Among 14 crystals of two elements, the search looks for one with a density of 3.02 g/cm³, within 0.20 g/cm³. Each candidate is calculated separately with HSE06 in VASP 6.6.1.

The table below gives the known mean atomic mass for every candidate.

```
candidate    structure  mean atomic mass (u)
SiGe       zinc blende                 50.36
GaAs          wurtzite                 72.32
SiO2                P1                 20.03
SiGe             P-3m1                 50.36
CdS           wurtzite                 72.23
InSb       zinc blende                118.29
HfSe2           Pca2_1                112.14
CaF2          fluorite                 26.02
MgSe               R3m                 51.64
BaS2              Immm                 67.15
HgO           wurtzite                108.29
GeS2             I-42d                 45.58
Y2O3             P-3m1                 45.16
SnO2          fluorite                 50.24
```

Among crystals of two elements, a higher mean atomic mass mostly goes with a higher density, according to earlier results. This guides the choice of candidates.

The search starts with HfSe2, which gives 8.25 g/cm³.

The result lies above the target. Next is Y2O3, whose mean atomic mass of 45.16 u is lower, and the calculation gives 5.58 g/cm³.

To lower the result, the search moves to a lower mean atomic mass, choosing SiO2 (20.03 u). Its result is 1.94 g/cm³.

From the last two results, a linear estimate puts the target at about 27.49 u in mean atomic mass. Among those left, CaF2 is nearest at 26.02 u, and its result is 3.16 g/cm³.

This crystal is the one that was looked for, and the search ends after four runs.